Exercise: at which pressure does the lattice parameter c of TiPtTe2Se2 (P-3m1) reach 11.22 Å, within 0.02 Å? We answer this with calculations using rev-vdW-DF2 in VASP 6.6.1. A calculation is possible at 0, 1, 2, 3 and 4 GPa, but at no other setting.

The first setting is 0 GPa. The value there is 11.37 Å.
We have a value that is too high. It is known that pressure usually shortens the lattice parameters. This points to 1 GPa as the next setting. That run gives 11.23 Å.
This value is close enough to the target of 11.22 Å. The search stops here.